We look for the biaxial strain in the (001) plane that brings the density of Ni6SiGe (P4/mmm) to 8.766 g/cm³, allowing a deviation of 0.020 g/cm³. The runs are PBEsol calculations carried out in VASP. Here the available settings are -2, -1, 0, +1 and +2 %, and results exist for no others.

We begin at -1 % and obtain 8.899 g/cm³. We know that stretching a crystal usually lowers its density. With the value so far too high, this tells us to continue with 0 %, and that run yields 8.815 g/cm³. Drawing a straight line through the last two results, we expect the target near +0.6 %. We therefore run at +1 %, the closest available setting, and obtain 8.733 g/cm³. The target of 8.766 g/cm³ lies between the results for 0 % and +1 %, which are neighbouring settings, yet neither result is within the tolerance. The closer of the two is +1 %, with 8.733 g/cm³, and a straight line between the two results reaches the target at about +0.6 %.